Biaxial strain in the (001) plane as a means of setting the volume per atom of KLaZrTiO6 (I-4)

The aim is to find the biaxial strain in the (001) plane that brings the volume per atom of KLaZrTiO6 (I-4) to 13.26 Å³ with a tolerance of 0.04 Å³. Calculations are carried out at the PBEsol level in CP2K. Runs are available exclusively at -1.5, 0, +1.5 and +3 %, and no intermediate settings were examined.

A first run is performed at 0 % and gives 12.76 Å³. The present value is too low. Because stretching a crystal usually gives it more volume, the appropriate next setting is +3 %, and this yields 13.28 Å³. As this matches 13.26 Å³ within the tolerance, the procedure is complete after two runs. Interpolation between runs places the exact target of 13.26 Å³ at approximately +2.88 %.